Goal: among 12 crystals of three elements, one with a volume per atom of 20.110 Å³, within 0.700 Å³. Candidates run one by one with PBE in the unnamed plane-wave code. Each candidate with its known mean atomic mass:

| candidate | structure | mean atomic mass (u) |
|---|---|---|
| AlGa2Sb3 | P4mm | 89 |
| TiAl3Ni2 | P-3m1 | 41 |
| GaGeTe | P4/mmm | 90 |
| AuMo3Pb | Pm-3m | 138 |
| Sn2TeO3 | P4/mmm | 69 |
| SnPbO2 | P2_1/m | 89 |
| Ge2Sb2Se | P-6m2 | 94 |
| Bi2Te2O3 | P1 | 103 |
| Cr2AsSe | P-6m2 | 64 |
| Cs2BaP2 | P-3m1 | 93 |
| ZrAl3N4 | Pm-3m | 29 |
| ZrAl2N3 | P3m1 | 31 |

In earlier results for crystals of three elements, the volume per atom is mostly larger when the mean atomic mass is higher. This is used to pick candidates.

1. Run 1 is Bi2Te2O3, with volume per atom at 25.887 Å³.
2. This is too high, so a crystal with a lower mean atomic mass is taken next: SnPbO2, whose mean atomic mass is 89 u. It gives 20.335 Å³.

This crystal meets the target of 20.110 Å³ within tolerance. Search ends.